### A search over crystals that contain gallium for a chosen value of effective electron mass

The question is which of 9 crystals that contain gallium reaches an effective electron mass of 0.298 mₑ, within 0.008 mₑ. We answer it by calculating one candidate after the other with PBEsol in CP2K.

For each candidate, the table lists the band gap from earlier calculations.

```
candidate,band gap (eV)
ScAl2GaN4 (P2/m),1.5
AlGaIn3P5 (C222_1),1.0
LaLuGa2O6 (P4/mmm),2.9
ScAl2GaO6 (P-3m1),3.3
Sc2AlGaS5O (Cm),0.6
LiGaF4 (P-43m),5.4
LaYGa2O6 (P4/mmm),2.9
Y3GaO6 (R3),4.2
MgAl2Ga2CdO8 (Imm2),2.6
```

Among crystals that contain gallium, a larger band gap has mostly gone together with a larger effective electron mass in earlier results, and this guides our choice.

Starting with LiGaF4, we obtain 0.705 mₑ. The result is above the target. We therefore try ScAl2GaN4, with a smaller band gap of 1.5 eV, and obtain 0.296 mₑ. This crystal meets the requirement, which completes the search.